This search looks for the biaxial strain in the (0001) plane at which the in-plane stress of LaNdO3 (P3m1) comes to −1.3 GPa, within 0.2 GPa, using PBE in VASP. The available runs cover -1, -0.5, +0.5 and +1 % and no other settings.

The search begins at +0.5 %, with a result of 1.0 GPa. The value so far is too high. Since more stretching needs more tensile stress, the search moves to −1 %, which gives −2.4 GPa.

A straight line through the two latest results meets the target near −0.51 %, so the next run uses −0.5 % and returns −1.2 GPa. That is within the tolerance, which ends the search after three runs.